# Finding a crystal with a set maximum zone-centre phonon frequency without LO shift among crystals that contain gallium

The task is to find, among 12 crystals that contain gallium, a crystal whose maximum zone-centre phonon frequency without LO shift is 295 cm⁻¹ to within 20 cm⁻¹. Each candidate is calculated separately using the unnamed code with rVV10.

Before choosing, I collected the mean nearest-neighbour distance of each candidate from earlier calculations, as shown in the following table.

```
candidate,structure,mean nearest-neighbour distance (Å)
Ga4GeTe7,P-3m1,2.861
Ga2GeTe4,R-3m,2.854
Ga2GeBi2Te7,P-3m1,2.995
GaInO3,Cmc2_1,1.947
Al3GaSbN3,P3m1,2.039
GaP,P6_3/mmc,2.271
Ga3InSe4,P3m1,2.551
Ga2NCl,P3m1,2.246
GaInSe2,P6_3mc,2.611
Ga2Sn2Te5,P-3m1,2.976
GaB3As2N2,Pmm2,1.644
GaSe,C2/m,2.491
```

For crystals that contain gallium, the maximum zone-centre phonon frequency without LO shift is mostly lower where the mean nearest-neighbour distance is larger, according to earlier results. This guided my choice. The first candidate is Ga2GeBi2Te7, with a maximum zone-centre phonon frequency without LO shift of 155 cm⁻¹. The value is too low. So the next pick is Ga2GeTe4, whose mean nearest-neighbour distance is smaller, at 2.854 Å. It gives 167 cm⁻¹. Since the result is too low, I moved to Ga3InSe4, whose mean nearest-neighbour distance is smaller at 2.551 Å. The result is 281 cm⁻¹. With 281 cm⁻¹ for Ga3InSe4, the target of 295 cm⁻¹ is met. In all I made three runs.